# Crystals that contain sulfur: selection by longitudinal speed of sound

The aim is to find, among 14 crystals that contain sulfur, one with a longitudinal speed of sound of 3.1 km/s to within 0.1 km/s. Candidates are calculated one after another using SevenNet-0+D3(BJ) in SevenNet. Listed below is the mean atomic mass of each candidate, known before the search.

| candidate | structure | mean atomic mass (u) |
|---|---|---|
| In2HgS4 | I-4 | 79.78 |
| HgS | zinc blende | 116.33 |
| AlGaIn2S6 | P-6m2 | 51.87 |
| GaCuS2 | Amm2 | 49.35 |
| Be2HgSeS2 | Imm2 | 60.28 |
| Mg2HgSeS2 | Imm2 | 65.38 |
| CdHg4S5 | I-4m2 | 107.51 |
| Mg5SeS4 | Imm2 | 32.87 |
| Zn2Cd2SeS3 | R3m | 66.34 |
| BaHfSO2 | P4/mmm | 75.98 |
| MgZnCd2S4 | P3m1 | 55.34 |
| CaWS4 | I4_1/a | 58.69 |
| CsRbS | P4/nmm | 83.48 |
| Zn5SeS4 | Imm2 | 53.41 |

Among crystals that contain sulfur, a higher mean atomic mass has mostly gone with a lower longitudinal speed of sound in earlier results. The choice of candidate follows this.

The search starts with HgS, whose longitudinal speed of sound is found to be 2.9 km/s.

The value is below the target. Moving to a lower mean atomic mass, the search turns to CsRbS (83.48 u), which gives 2.5 km/s.

For CsRbS, the result departs from the target instead of approaching it, so the mean atomic mass alone does not decide the outcome. The search goes on. Since the result falls short of the target, the next candidate is BaHfSO2, with a lower mean atomic mass of 75.98 u. Its result is 5.9 km/s.

According to a linear estimate from the last two results, the target corresponds to a mean atomic mass of about 82.16 u. The nearest remaining candidate is In2HgS4, at 79.78 u, which yields 3.1 km/s.

The result matches the target of 3.1 km/s within the tolerance, so this is the crystal that was looked for.